At which biaxial strain in the (001) plane does the volume per atom of Fe2NiPt5 (I4/mmm) reach 13.402 Å³ within 0.020 Å³? Determined by calculations with PBEsol in GPAW. Of all settings, only -3.6, -2.4, -1.2 and 0 % can be used for runs.

Run 1 at 0 %: 13.873 Å³. The result is too high, and stretching a crystal usually gives it more volume. The search therefore continues with −2.4 %, giving 13.575 Å³. The last two runs, joined by a straight line, put the target near −3.8 %. At −3.6 %, the closest setting available: 13.415 Å³. The search is complete after three runs, as this result lies within tolerance.

Below are all runs, in the order they were made.

| strain (%) | volume per atom (Å³) |
|---|---|
| 0 | 13.873 |
| −2.4 | 13.575 |
| −3.6 | 13.415 |